For InAlN2 (Cm), we seek the share of In replaced by B giving a density of 3.4 g/cm³, with a tolerance of 0.1 g/cm³, from PBEsol calculations carried out in GPAW. Calculations are available only at 0, 33.3, 66.7 and 100 %.

At 0 %, the first calculation yields 5.5 g/cm³.
At the extreme setting the first result was too high, which leaves settings on one side only. The next run, at 66.7 %, gave 4.5 g/cm³.
The change went the right way but fell short. Continuing to 100 % gives 3.4 g/cm³.
The result meets the target of 3.4 g/cm³ within the tolerance, ending the search after three runs.

The table below lists every run described above, in chronological order.

```
share replaced (%)  density (g/cm³)
0                               5.5
66.7                            4.5
100                             3.4
```